At which pressure does the lattice parameter c of La2TeS2 (I4/mmm) come to 13.633 Å, within 0.030 Å? Calculations with PBE+D3 in SIESTA answer this. At present, the runs are limited to 0, 2, 4 and 6 GPa.

A first calculation at 0 GPa yields 14.236 Å.

So far the result is too high, and pressure usually shortens the lattice parameters. This points to 4 GPa as the next setting. It gives 13.806 Å.

A linear estimate from the previous two runs gives about 5.6 GPa. Next comes 6 GPa, the nearest available setting, with 13.636 Å.

That result is close enough to 13.633 Å, and the search stops after three runs.